### Setting the band gap of MgSnO2 (Imma) by means of the strain along [010] under uniaxial stress

At what strain along [010] under uniaxial stress does the band gap of MgSnO2 (Imma) come to 1.928 eV, within 0.020 eV? Calculations with r2SCAN+D3(BJ) in the unnamed code provide the answer. Only a fixed set of settings could be run, namely -3.6, -2.4, -1.2 and 0 %.

My first calculation was made at 0 % and gave 2.018 eV. Since the first result, taken at the outermost setting, was too high, only one direction was left to explore. The next run used -1.2 % and returned 1.939 eV. Since this value lies within the tolerance, no further runs were needed, and the search took two runs in total.